We have 13 films with (11-20) faces that contain antimony to choose from. We want one with an electron affinity of 4.009 eV, give or take 0.060 eV. Each candidate is calculated in turn with PBEsol in Quantum ESPRESSO. Earlier calculations give the mean nearest-neighbour distance of each candidate. Here they are.

| candidate | crystal structure | film | mean nearest-neighbour distance (Å) |
|---|---|---|---|
| Mg4InSb(11-20) | R-3m | 4.8 Å | 2.82 |
| AlGa4Sb5(11-20) | R3m | 8.7 Å | 2.64 |
| In2SbN(11-20) | R3m | 3.9 Å | 2.25 |
| GaInSb2(11-20) | P3m1 | 8.9 Å | 2.68 |
| In3SbP2(11-20) | P3m1 | 6.5 Å | 2.58 |
| CaSb2O6(11-20) | P-31m | 5.3 Å | 1.96 |
| BaTaSbO6(11-20) | P312 | 8.1 Å | 2.01 |
| NaSbO3(11-20) | R-3 | 5.3 Å | 2.00 |
| SrAl2InSb(11-20) | P3m1 | 4.5 Å | 2.82 |
| B5Sb2AsP2(11-20) | R3m | 3.4 Å | 1.95 |
| Na2LiSbO4(11-20) | P-6m2 | 3.6 Å | 1.99 |
| Li2NbSbO6(11-20) | R-3 | 7.7 Å | 1.91 |
| In2SbP(11-20) | R3m | 6.6 Å | 2.61 |

Among films with (11-20) faces that contain antimony, a larger mean nearest-neighbour distance mostly goes with a smaller electron affinity, according to earlier results. That helps us pick the next candidate.

First up is Li2NbSbO6(11-20), with an electron affinity of 4.951 eV. The result is too high. We move to a larger mean nearest-neighbour distance and take In3SbP2(11-20) (2.58 Å). It gives 4.582 eV. That is too high. So next we pick a crystal with a larger mean nearest-neighbour distance: SrAl2InSb(11-20), at 2.82 Å. It gives 3.468 eV. Draw a straight line through the last two results. It reaches the target near a mean nearest-neighbour distance of 2.70 Å. The closest remaining candidate is GaInSb2(11-20) (2.68 Å), and it gives 3.872 eV. A linear estimate through the last two points gives a mean nearest-neighbour distance of about 2.63 Å. Among the remaining crystals, AlGa4Sb5(11-20) is nearest (2.64 Å). We get 4.041 eV. It meets the target within the tolerance. We have found our crystal.